PBE calculations in Quantum ESPRESSO are used to find, among 14 crystals that contain aluminium, one with a minimum direct gap of 0.67 eV. A result within 0.10 eV counts as a match. Candidates are calculated one by one. The table lists the volume per atom of each candidate, taken from earlier calculations.

```
candidate,volume per atom (Å³)
ScAlGa2N4 (R3m),9.87
YAlO3 (I4/mcm),10.26
La2YAlO6 (P3m1),14.05
Al4C3 (R-3m),11.66
Al7InP4N4 (Cm),15.64
Al4Sb3As (P-43m),28.38
Al2Ga3As5 (I-4m2),23.66
AlN (WC type),9.04
HfAl2PbO6 (Imm2),10.88
Al2GaN3 (Cmc2_1),11.03
Al2InN3 (P3m1),12.36
Al3GaSb2As2 (Amm2),26.74
AlGa2As3 (I-4m2),23.67
BaHfAl2O6 (Imm2),11.28
```

Among crystals that contain aluminium, those with a larger volume per atom mostly have a smaller minimum direct gap. The search uses this as a guide. HfAl2PbO6 is calculated first. It gives 3.42 eV. The result is above the target. The next candidate should have a larger volume per atom. Al3GaSb2As2, at 26.74 Å³, gives 0.40 eV. A linear estimate from the last two results gives a volume per atom of about 25.32 Å³. The closest remaining candidate is AlGa2As3, at 23.67 Å³. The result is 0.63 eV. The crystal meets the target. No further candidates are needed.